**Selecting one of the crystals of space group Cm by density**

This section searches 10 crystals of space group Cm for one with a density of 3.7 g/cm³ within 0.1 g/cm³. Each candidate's density is calculated in turn with SevenNet-0, using SevenNet. The search is guided by the mean atomic mass, which is already known for all candidates:

```
candidate      mean atomic mass (u)
AlGa2InP4                     50.64
TaNbAsP                       94.94
Zr2Sn2Te3SeS4                 84.16
MgCd4O5                       55.39
In7As2P3N2                    76.75
Zn5Se2S3                      58.10
AlGaIn2As4                    78.25
NbSi7C8                       24.10
ZnCd4HgS6                     75.66
AlGaIn2S6                     51.87
```

Among crystals of space group Cm, a higher mean atomic mass has mostly gone with a higher density in earlier results. This trend is used to choose which candidate to try. ZnCd4HgS6 is taken first, and its density is 5.0 g/cm³. With the value above the target, a candidate with a lower mean atomic mass is needed, and Zn5Se2S3 (58.10 u) gives 4.5 g/cm³. Drawing a straight line through the two latest results gives a mean atomic mass of about 30.00 u. NbSi7C8, with 24.10 u, is the nearest of those remaining and gives 3.7 g/cm³. With this the search is complete after three runs: this is the crystal required.